**Search over biaxial strain in the (0001) plane for the density of NbVCN (P3m1)**

The aim was a density of 6.967 g/cm³ for NbVCN (P3m1), with a tolerance of 0.030 g/cm³, reached by varying the biaxial strain in the (0001) plane. All runs were done in UPET at the PET-OMat-S level. Runs were available for -3, -1.5, 0, +1.5 and +3 %, and only for these.

The run at −1.5 % came first and yielded 7.187 g/cm³.

+1.5 % was run next and gave 6.904 g/cm³. It lay on the side indicated by physics, since stretching a crystal usually lowers its density and the value so far had been too high.

At 0 %, between −1.5 % and +1.5 %, where the target had been bracketed, the result was 7.044 g/cm³.

Between the neighbouring settings 0 % and +1.5 %, the results bracketed the target of 6.967 g/cm³, yet neither lay within the tolerance. The nearer of the two was +1.5 %, at 6.904 g/cm³. Interpolating in a straight line gave about +0.8 % for the target.